To find the biaxial strain in the (10-10) plane for which the density of SiC (P6_3mc) is 3.214 g/cm³ (within 0.005 g/cm³), I ran a series of r2SCAN+D4 calculations in the unnamed code. Only -1, -0.5, 0, +0.5 and +1 % can be used as settings.

Starting at +1 %, I obtain 3.190 g/cm³.

The value so far is too low. Since stretching a crystal usually lowers its density, I moved to 0 %, which gave 3.244 g/cm³.

Drawing a straight line through the two most recent results puts the target at roughly +0.56 %. The nearest setting I can use is +0.5 %. It gives 3.217 g/cm³.

This falls within the tolerance, which ends the search after three runs.